Search across films with (100) faces for a given minimum direct gap

Among 8 films with (100) faces, we look for one whose minimum direct gap lies within 0.100 eV of 2.511 eV. The calculations use VASP at the LDA level, one candidate at a time.

The candidates and their mean nearest-neighbour distance, as found in earlier calculations, are as follows.

| candidate | crystal structure | film | mean nearest-neighbour distance (Å) |
|---|---|---|---|
| Au4S3O3(100) | C2 | 8.6 Å | 2.07 |
| Sc2GeTe2Se2(100) | Imm2 | 5.6 Å | 2.59 |
| Ag2Se(100) | Cmcm | 9.0 Å | 2.55 |
| Ga3SbAsP(100) | Imm2 | 4.0 Å | 2.36 |
| TaAlO4(100) | I-4m2 | 5.7 Å | 1.84 |
| CO2(100) | P4_12_12 | 9.9 Å | 1.32 |
| TaNbO5(100) | Pmn2_1 | 5.7 Å | 1.87 |
| LaLuO3(100) | Pnma | 11.8 Å | 2.17 |

For films with (100) faces, earlier calculations indicate that a smaller minimum direct gap mostly accompanies a larger mean nearest-neighbour distance. The candidates are ranked accordingly. We begin with Ga3SbAsP(100), which gives 0.823 eV. The result lies below the target. We therefore move to a smaller mean nearest-neighbour distance and try TaNbO5(100) (1.87 Å), which gives 2.535 eV. With this result inside the tolerance, the crystal sought has been found.